The question addressed here is which biaxial strain in the (100) plane gives Cd5TeSe2S2 (I-4m2) a mean nearest-neighbour distance of 2.5926 Å, with a tolerance of 0.0009 Å. The answer is obtained from PBEsol calculations in VASP. Calculations are available only at the following settings: -0.75, 0, +0.75 and +1.5 %.

The first run, at +1.5 %, gives 2.6108 Å.

At this stage the result is too high. It is known that stretching a crystal usually moves its atoms apart. The search therefore moves to +0.75 %, where the calculated value is 2.6050 Å.

A straight line through the last two runs reaches the target at about −0.85 %. The nearest available setting is −0.75 %, which gives 2.5921 Å.

This is sufficiently close to 2.5926 Å, and the search concludes at this point.